### The density of ZrAg (P4/nmm) as a function of pressure

We want to find the pressure at which ZrAg (P4/nmm) has a density of 8.892 g/cm³, to within 0.040 g/cm³. The calculations use MEAM in LAMMPS 22 Jul 2025. Calculations can be done at 0, 3, 6, 9 and 12 GPa and at no other settings.

Starting at 3 GPa, we obtain 8.511 g/cm³. We are too low at the moment. Recall that pressure raises the density. Following that, we try 6 GPa next, which gives 8.722 g/cm³.

The last two runs, joined by a straight line, point to roughly 8.4 GPa. We take 9 GPa, the nearest option, which gives 8.915 g/cm³. This is within the tolerance, and no further runs are needed.